The aim is to determine the pressure at which the effective hole mass of TiRuO3 (R3c) reaches 0.867 mₑ to within 0.007 mₑ. The question is addressed through calculations with PW91 in SIESTA 5.4.2. Runs were possible at 0, 2.5, 5 and 7.5 GPa only, and the discussion below is confined to these settings.

At 0 GPa, the initial calculation yields a value of 0.904 mₑ. The value obtained at the extreme setting used first is too high. This leaves only the settings on one side to be examined, beginning with 5 GPa, for which the calculation gives 0.803 mₑ. Linear estimation from the two latest runs suggests a setting of about 1.8 GPa. The nearest available choice, 2.5 GPa, is calculated next and yields 0.866 mₑ. The result agrees with the target of 0.867 mₑ to within the tolerance, so no further runs are required.